The volume per atom of HfGeSn2N4 (Cm) is to reach 15.94 Å³ within 0.01 Å³. The strain along [100] under uniaxial stress needed is found by calculations with PET-OMat-S in UPET. Calculations can be run at 0, +0.75, +1.5 and +2.25 % and at no other settings.

First run at 0 % gives 15.87 Å³. +1.5 % comes next, because the value is too low and stretching a crystal usually gives it more volume. It yields 16.00 Å³.

A straight line through the last two results points to about +0.81 %. The nearest setting, +0.75 %, gives 15.94 Å³. The search is complete after three runs, as this result lies within tolerance.